Target effective electron mass among crystals that contain scandium

The question is which of 8 crystals that contain scandium has an effective electron mass of 0.21 mₑ, within 0.04 mₑ. The effective electron mass is calculated for one candidate at a time with BLYP in Quantum ESPRESSO 7.5. All structures had been relaxed beforehand, with PBEsol. Values of band gap, known for each candidate from previous calculations, are summarised in the following table.

```
candidate           band gap (eV)
LaScO3 (R-3c)                4.15
ScInN2 (R-3m)                1.99
ScAl2BiO6 (I-42m)            2.82
ScGa2In3N6 (Cm)              0.90
ScAl2In3N6 (Cm)              1.32
ScIn3B2N6 (Cm)               0.61
Sc3Al2InN6 (P3m1)            2.18
Ba2Sc4ZrHfO12 (Pm)           3.49
```

Previous calculations on crystals that contain scandium mostly show a larger effective electron mass for those with a larger band gap. The search was guided accordingly. The first candidate is Ba2Sc4ZrHfO12, for which 1.51 mₑ is obtained. Since the value is too high, a smaller band gap is looked for. ScGa2In3N6 (0.90 eV) is chosen and gives 0.14 mₑ. Following a straight line through the last two results, a band gap of about 1.03 eV should fit. ScAl2In3N6, with 1.32 eV, is the nearest remaining and gives 0.22 mₑ. This crystal is therefore the one that was sought, and the search ends after three runs.